Screening crystals of space group P6/mmm that contain boron for a crystal with a given Young's modulus

Among 11 crystals of space group P6/mmm that contain boron, we look for a Young's modulus of 308.9 GPa, within 20.0 GPa, by computing one candidate at a time with PBEsol in the unnamed plane-wave code. Earlier calculations give the following values of formation energy for the candidates.

| candidate | formation energy (eV/atom) |
|---|---|
| CaPt6B2 | -0.561 |
| SrPt6B2 | -0.533 |
| LuB2 | -0.753 |
| CeYCo6B4 | -0.546 |
| ZrNbB4 | -0.943 |
| TiNbB4 | -0.976 |
| YPt6B2 | -0.680 |
| LaAg3B2 | 0.348 |
| HfNbB4 | -0.937 |
| VB2 | -0.800 |
| NbB2 | -0.790 |

The choice of candidates follows a trend seen in earlier results for crystals of space group P6/mmm that contain boron. In these, a higher formation energy usually comes with a lower Young's modulus.

TiNbB4 comes first, with a calculated Young's modulus of 585.4 GPa.

Since the result is too high, the next candidate has a higher formation energy. CeYCo6B4 (-0.546 eV/atom) gives 315.1 GPa.

This makes it the crystal sought, and the search stops here.